We search 14 films with (010) faces for one with an ionisation energy of 4.96 eV, within 0.09 eV. One candidate at a time is calculated with LDA in CP2K. Each candidate's band gap is known from earlier calculations. The values are:

```
candidate,crystal structure,film,band gap (eV)
GaIn2P3(010),Imm2,18.2 Å,0.95
ZnBi(010),Pbca,7.9 Å,0.22
Y2Al4Ga3N9(010),–,"14 Å, Y at the surface",1.17
Ge2SnN4(010),P2_1/m,4.8 Å,0.21
TiO2(010),Pbca,9.3 Å,2.55
K3Se2Cl3O7(010),–,"8 Å, Se at the surface",2.32
Si2Ge3Sn(010),Imm2,"12.0 Å, H-capped",0.63
Ge3TeSeS(010),Cm,9.9 Å,0.68
AlGa2In2As5(010),Cm,4.1 Å,1.56
AlIn2P3(010),Cc,7.0 Å,1.49
Ga3AsN2(010),Cmc2_1,8.9 Å,1.22
ZnCdSe2(010),Pmc2_1,7.2 Å,1.58
CdSiN2(010),Pna2_1,10.0 Å,1.58
AlIn3As4(010),Cm,8.4 Å,1.09
```

Earlier results for films with (010) faces show that those with a larger band gap mostly have a higher ionisation energy. This rule guides the choice of the next candidate.

The first candidate is AlIn3As4(010). Its ionisation energy comes out as 5.11 eV.

Too high. Following the rule of thumb, we pick GaIn2P3(010), with a smaller band gap of 0.95 eV. The result is 5.20 eV.

GaIn2P3(010) gives a result further from the target, although the rule of thumb suggested otherwise. Other factors besides the band gap play a role. The search continues. To lower the result, we choose a smaller band gap. The candidate Ge3TeSeS(010) (0.68 eV) gives 4.91 eV.

This matches the target of 4.96 eV within the tolerance, so this crystal is the one we are looking for.